We look among 12 crystals that contain germanium for a shear modulus of 21.4 GPa within 4.0 GPa, calculating one candidate after another with SevenNet-0 in SevenNet 0.13.0. From earlier calculations, the candidates have the following mean nearest-neighbour distances.

| candidate | structure | mean nearest-neighbour distance (Å) |
|---|---|---|
| Li4MgZnSiGeO8 | Pm | 1.815 |
| Co3Pd3Si2Ge | P-6 | 2.376 |
| ZnAg2GeSe2S2 | Fmm2 | 2.402 |
| Sc2Ge2Te5 | Cm | 2.842 |
| Cd2SiGeP4 | I-4 | 2.360 |
| Zr3WSi2Ge2 | Pm | 2.616 |
| GeSe | rock salt | 2.851 |
| SiGe2SnO8 | P2/m | 1.880 |
| Si5GeSn2 | P-42m | 2.442 |
| GeSn5N8 | Pm | 1.999 |
| Al2GeSnO6 | R3 | 1.955 |
| SiGeO4 | Pmmm | 1.830 |

In earlier results for crystals that contain germanium, mean nearest-neighbour distances and shear moduli mostly move in opposite directions, a larger mean nearest-neighbour distance going with a lower shear modulus. This guides the choice.

1. Start with SiGe2SnO8: 116.9 GPa.
2. Above the target, so a larger mean nearest-neighbour distance is needed: Sc2Ge2Te5, at 2.842 Å, gives 18.3 GPa.

This matches 21.4 GPa within the tolerance, so this crystal is the one looked for.